### Worked exercise: finding the share of Se replaced by S that gives Sc2GeSe4 (I-4m2) a chosen formation energy

Problem: at which share of Se replaced by S does the formation energy of Sc2GeSe4 (I-4m2) reach -1.22 eV/atom, within 0.01 eV/atom? We answer this with calculations using PET-OMAD-S in UPET. The allowed settings are 0, 25, 50, 75 and 100 %, and no others.

We begin at 50 %. The result is -1.31 eV/atom.

The result is below the target. To learn which way the value moves, we run at 0 %. This gives -1.22 eV/atom. That is close enough to -1.22 eV/atom. No further run is needed.